Target: a volume per atom of 17.002 Å³ for Au (fcc), within 0.006 Å³. The setting to vary is the biaxial strain in the (001) plane. All runs use PBEsol in the unnamed code. The search is limited to -2, -1, 0, +1 and +2 %. Runs cannot be made at any other setting.

The opening run uses −2 %. It yields 16.869 Å³. So far the result is too low. Since stretching a crystal usually gives it more volume, the search moves to 0 %. That run gives 17.004 Å³.

The result meets the target of 17.002 Å³ within the tolerance. The search stops after two runs. By interpolation, the setting for exactly 17.002 Å³ is about −0.03 %.